Goal: find the biaxial strain in the (001) plane at which FeRu2Sn (Heusler) has an in-plane stress of 3.1 GPa within 0.3 GPa, using SevenNet-l3i5 calculations in SevenNet 0.13.0. Sampling is restricted to -2.4, -1.2, +1.2 and +2.4 %, with nothing in between.

The search begins at −1.2 %, with a result of −1.4 GPa. So far the result is too low. Because more stretching needs more tensile stress, the search turns to +2.4 %. The run there gives 2.9 GPa. This falls within the tolerance, so the search for 3.1 GPa ends with two runs.